Goal: find the thickness of a film with (10-10) faces at which the electron affinity of AlN (wurtzite) reaches 2.932 eV, within 0.009 eV. Calculations with RPBE in VASP. The crystal structures used here had been relaxed with PBEsol. Runs are possible only at 8.1, 10.8, 13.5 and 16.2 Å.

Run 1: 16.2 Å, result 2.743 eV. Too low on the first run, which already used an extreme setting. The search can only continue on the opposite side. 10.8 Å gives 2.839 eV. The step went the right way but too little. At 8.1 Å the result is 2.931 eV. That meets the target of 2.932 eV within tolerance. Search closed after three runs.